**Screening of crystals of three elements for a target mean nearest-neighbour distance**

Calculations with vdW-DF-cx in SIESTA are made, candidate by candidate, to find which of 13 crystals of three elements reaches a mean nearest-neighbour distance of 2.26 Å within 0.03 Å. Each candidate is listed below with its known mean atomic mass.

```
candidate              mean atomic mass (u)
Li2TiO3 (C2/c)                           18
MgGeO2 (Cmc2_1)                          32
AlBN2 (P-6m2)                            16
CaAuAs (P6_3/mmc)                       104
PtSnSe4 (P-3m1)                         105
OsSnSe (Pmn2_1)                         129
Ba3Mo2O7 (I4/mmm)                        60
CsNiCl3 (P6_3/mmc)                       60
TaWN (P3m1)                             126
HfNb3N4 (C2/m)                           64
LiNbO3 (R3c)                             30
NbRhPb (half-Heusler)                   134
GaSnTe2 (P4/mmm)                        111
```

For crystals of three elements, earlier results indicate that the mean nearest-neighbour distance is mostly larger where the mean atomic mass is higher. Candidates are chosen accordingly.

For AlBN2, the first candidate, a mean nearest-neighbour distance of 1.66 Å is obtained.

With the result too low, HfNb3N4 is calculated next, as its mean atomic mass of 64 u is higher. The value obtained is 2.24 Å.

The target of 2.26 Å is met, so this is the crystal that was looked for.